Among 11 crystals that contain barium, the aim is to find one with a maximum instantaneous d-shell moment of 1.8 μB, within 0.1 μB, by calculating the maximum instantaneous d-shell moment with PBEsol+DMFT in w2dynamics for one candidate after another. The structures used here had been relaxed beforehand with r2SCAN. The calculations assume a paramagnet at 600 K. Earlier calculations provide the maximum lasting d-shell moment for every candidate, as collected in the following table.

```
candidate           max. lasting moment of a d shell (μB)
Ba2ZrPdO6 (Fm-3m)                                    0.02
Ba2FeBiO6 (Fm-3m)                                    3.32
BaPdO3 (P6_3/mmc)                                    0.00
BaYFe2O5 (P4/mmm)                                    4.12
BaWMoO6 (P312)                                       1.71
BaPdSe3 (P6_3/mmc)                                   0.00
BaSrCuO3 (Pmmn)                                      0.29
Ba3Co (Cmmm)                                         0.58
BaPdS2O (Cmcm)                                       0.13
BaMn3O4 (Cmmm)                                       4.78
BaSrNi2S6 (P-3m1)                                    0.05
```

Earlier results for crystals that contain barium show that those with a larger maximum lasting d-shell moment mostly have a larger maximum instantaneous d-shell moment, which guides the choice among these candidates.

Calculated first, BaSrCuO3 gives 0.9 μB.

Since the result is too low, the next candidate has a larger maximum lasting d-shell moment. This is BaWMoO6, at 1.71 μB, and it gives 2.1 μB.

With the result above the target, Ba3Co is chosen for its smaller maximum lasting d-shell moment of 0.58 μB. It gives 1.3 μB.

No crystal was found. According to the guiding rule and the values computed so far, the wanted structure should have a maximum lasting d-shell moment between 0.58 μB and 1.71 μB, but no untried candidate has a value in that range. The closest result was the 2.1 μB obtained for BaWMoO6.